### Screening of crystals that contain magnesium by minimum direct gap

The aim was to find which of 11 crystals that contain magnesium had a minimum direct gap of 2.93 eV, within 0.10 eV. The minimum direct gap was calculated for one candidate at a time with LDA in CP2K. The structures used here came from an earlier relaxation with r2SCAN.

Known values of the mean atomic mass for the candidates were as follows:

\begin{tabular}{lrr}
\hline
candidate & structure & mean atomic mass (u) \\
\hline
CaMg2ZnCd2Se6 & Cm & 71.1 \\
MgCdS2 & P3m1 & 50.2 \\
Mg2Zn5O7 & R3m & 34.8 \\
MgO & rock salt & 20.2 \\
MgCr2O4 & I4\_1/amd & 27.5 \\
MgZnAl4O8 & F-43m & 23.3 \\
Mg3Zn3Al4N8 & C2 & 27.2 \\
MgCu2SiSe4 & Pmn2\_1 & 61.9 \\
MgZnIn4O8 & F-43m & 48.4 \\
Mg4Cd3O7 & Imm2 & 39.0 \\
MgZnGa4O8 & F-43m & 35.5 \\
\hline
\end{tabular}

Earlier results for crystals that contain magnesium showed that those with a higher mean atomic mass mostly had a smaller minimum direct gap. This guided the choice of candidates.

First, MgCu2SiSe4 was calculated: 0.69 eV. The result was too low. Next came MgZnGa4O8, with a lower mean atomic mass of 35.5 u, which gave 2.89 eV. The crystal sought had been found, after two runs.